For MoTeS (R3m), the share of S replaced by As is sought that gives a lattice parameter a of 3.3545 Å, with a tolerance of 0.0020 Å. All runs use r2SCAN+rVV10 in the unnamed code. Only the settings 0, 8.33, 14.29 and 25 % are available for the calculations.

The first run is made at 8.33 % and gives 3.3741 Å. The result lies above the target. A single run cannot indicate the direction of change, so a second is made at 0 %, returning 3.3552 Å. This meets the target of 3.3545 Å: at 0 % the result is 3.3552 Å, after two runs in all.